We seek the strain along [001] under uniaxial stress at which the minimum direct gap of MgGa2O4 (Imma) equals 2.629 eV to within 0.004 eV. The calculations use PBE as implemented in SIESTA 5.4.2. The crystal structures had been relaxed with PBEsol before these calculations. Runs are limited to 0, +0.75, +1.5 and +2.25 %, and no intermediate settings are available.

The initial calculation at 0 % yields 2.656 eV. A value that is too high at the outermost setting leaves only one direction for the search. The next run therefore used +0.75 %, and the value obtained was 2.631 eV. This agrees with the target of 2.629 eV within the tolerance, and the search ends after two runs.